The aim is to find the biaxial strain in the (111) plane at which the density of BaSnO3 (cubic perovskite) equals 7.078 g/cm³, within a tolerance of 0.020 g/cm³. The calculations use PET-OMAD-S in UPET. The set of settings at which calculations were possible is limited to -2, -1, 0, +1 and +2 %.

The starting point is 0 %, for which the calculation returns 7.189 g/cm³. Given that the present result is too high, and given that stretching a crystal usually lowers its density, the appropriate next setting is +2 %. It gives 6.990 g/cm³. A straight line through the preceding two runs meets the target at approximately +1.1 %. Since +1 % is the nearest setting available, the calculation is made there, giving 7.090 g/cm³. The result is therefore within the tolerance, and the search concludes.

For reference, the table below lists every run discussed so far, arranged in the order of execution.

```
strain (%)  density (g/cm³)
0                     7.189
2                     6.990
1                     7.090
```